Which of 15 crystals that contain mercury has a maximum zone-centre phonon frequency without LO shift of 253.5 cm⁻¹, within 9.0 cm⁻¹? We calculate the maximum zone-centre phonon frequency without LO shift one candidate at a time with PET-MAD-S 1.6 in UPET.

For each candidate, the bulk modulus is known from earlier calculations and appears below.

| candidate | bulk modulus (GPa) |
|---|---|
| Zn3CdHgSe5 (Imm2) | 55 |
| CsHg4As3 (P4/mmm) | 24 |
| Zn2Cd3HgS6 (P3m1) | 62 |
| Cd2HgTe2S (P3m1) | 43 |
| MgCdHgS3 (P3m1) | 57 |
| Cd4HgTe5 (I-4) | 37 |
| Cd2HgTe2Se (P3m1) | 41 |
| Ac4LiHgGe2 (R-3m) | 44 |
| Li2HgSn (F-43m) | 42 |
| AuHgSn8 (C222) | 52 |
| Zn2Hg2SeS3 (P3m1) | 60 |
| Mg2HgTe2S (P3m1) | 42 |
| MgCd2HgSe4 (Cm) | 47 |
| HgGeN2 (P3m1) | 129 |
| LaTlHg2 (Heusler) | 51 |

Earlier results for crystals that contain mercury show that those with a higher bulk modulus mostly have a higher maximum zone-centre phonon frequency without LO shift. We use this to guide the choice.

The search begins with Cd2HgTe2S, which gives 242.3 cm⁻¹.

The value falls short, so we look for a higher bulk modulus. Ac4LiHgGe2 has 44 GPa and gives 253.0 cm⁻¹.

This is close enough, so the search ends with this crystal after two runs.